Which of 12 crystals that contain palladium has a net spin moment per atom of 1.074 μB, within 0.040 μB? We calculate the net spin moment per atom for one candidate at a time, with PBEsol in the unnamed plane-wave code. Known density of states near the Fermi level of the candidates, from earlier calculations:

| candidate | structure | DOS within 0.2 eV of the Fermi level (states/eV per atom) |
|---|---|---|
| MnPd2Ge | Heusler | 0.49 |
| Ni3Pd | Fm-3m | 1.62 |
| FePd3 | Cu3Au type | 0.90 |
| Ni6PdPt | P4/mmm | 1.58 |
| CoPdB | Ima2 | 0.94 |
| CoNiPd4Sn2 | Pmmm | 0.78 |
| MnPdGe | P-62m | 0.36 |
| LiMnPd2 | Heusler | 0.29 |
| FePd | C2/m | 0.66 |
| MnCuPd2 | Heusler | 0.27 |
| Co2Pd2SiGe | P-6m2 | 0.73 |
| CoNi3Pd4 | R3m | 1.44 |

Earlier results for crystals that contain palladium show that those with a higher density of states near the Fermi level mostly have a smaller net spin moment per atom. This guides the choice.

The first candidate is Co2Pd2SiGe, with a net spin moment per atom of 0.174 μB. This is too low, so next is a crystal with a lower density of states near the Fermi level: MnCuPd2, with 0.27 states/eV per atom. It gives 1.118 μB. A straight line through the last two results puts the target at a density of states near the Fermi level of about 0.29 states/eV per atom. Of the remaining candidates, LiMnPd2 comes nearest (0.29 states/eV per atom) and gives 1.125 μB. The result for LiMnPd2 runs against the rule of thumb, showing that density of states near the Fermi level is not the only factor. We continue. Since the value is too high, we pick MnPdGe, whose density of states near the Fermi level is higher at 0.36 states/eV per atom. The result is 1.113 μB. The target of 1.074 μB is met, and the search ends with this crystal.